### Finding the biaxial strain in the (100) plane that gives SiO2 (rutile) a chosen density

The aim is to find the biaxial strain in the (100) plane that brings the density of SiO2 (rutile) to 4.439 g/cm³, to within 0.004 g/cm³. Each run is a calculation with non-SCC DFTB in DFTB+. Calculations are available only at -1, -0.5, 0, +0.5 and +1 %.

The calculation at 0 %, the first in the series, gives 4.446 g/cm³. So far the value is too high. It is known that stretching a crystal usually lowers its density, and this points to +1 % as the next setting. The calculation there gives 4.405 g/cm³.

The results at 0 % and +1 % bracket the target. The next setting, +0.5 %, lies between them and gives 4.426 g/cm³. The settings 0 % and +0.5 % are neighbours, and the target of 4.439 g/cm³ lies between their results, yet neither result falls within the tolerance. The closer of the two is 0 %, with 4.446 g/cm³. A straight line between the two results would reach the target at about +0.17 %.